### Control of minimum direct gap in MoN2 (P-6m2) by biaxial strain in the (0001) plane

At which biaxial strain in the (0001) plane does the minimum direct gap of MoN2 (P-6m2) come to 1.260 eV, within 0.030 eV? This question is addressed by PBEsol calculations performed with VASP 6.6.1. No settings other than 0, +0.75, +1.5 and +2.25 % were included in the calculations.

An initial run at 0 % yields 1.317 eV.

With the extreme setting yielding an excessive value in the first run, the remaining candidates all lie on a single side. The subsequent calculation at +0.75 % returns 1.191 eV.

Neither of the neighbouring settings 0 % and +0.75 % reproduces 1.260 eV within the tolerance, although their results lie on either side of it. The closest value, 1.317 eV, is that of 0 %. A linear estimate between the two places the target at about +0.34 %.